A crystal with a given net spin moment per atom among crystals that contain sodium

The task is to find, among 11 crystals that contain sodium, a crystal whose net spin moment per atom is 0.11 μB within 0.01 μB. Each candidate is calculated in turn with r2SCAN, using VASP 6.6.1. The geometries are those obtained by relaxing each crystal with PBE. Previous calculations supply the density of states near the Fermi level for all candidates. They are collected in the following table.

\begin{tabular}{lrr}
\hline
candidate & structure & DOS within 0.2 eV of the Fermi level (states/eV per atom) \\
\hline
NaScFe2O4 & P4/mmm & 0.3 \\
NaCrWS4 & P2/m & 0.2 \\
NaTiS2 & R-3m & 0.3 \\
Na2Ti2Sb2O & I4/mmm & 0.3 \\
NaLaRu2O6 & P4/mmm & 0.7 \\
NaNb2FeO6 & P4/mmm & 0.4 \\
NaCrN2 & I-42d & 0.3 \\
Na2VF6 & P-31m & 0.6 \\
NaLuVO4 & I4mm & 0.5 \\
NaFeAs & P4/nmm & 0.7 \\
NaLaVO4 & I4mm & 0.5 \\
\hline
\end{tabular}

Earlier results hold a useful trend for crystals that contain sodium. Their net spin moments per atom mostly fall as their densities of states near the Fermi level rise, so a higher density of states near the Fermi level points to a smaller net spin moment per atom, and this guides the choice.

We start with Na2Ti2Sb2O and obtain 0.21 μB.

This is too high, so the next candidate has a higher density of states near the Fermi level: NaNb2FeO6, at 0.4 states/eV per atom. It gives 0.32 μB.

The step to NaNb2FeO6 went the wrong way, contrary to the rule of thumb. The density of states near the Fermi level is only part of the picture. Since the result exceeds the target, the next candidate is Na2VF6, with a higher density of states near the Fermi level of 0.6 states/eV per atom. Its result is 0.11 μB.

Its value matches the target of 0.11 μB within the tolerance, so this is the crystal we were looking for.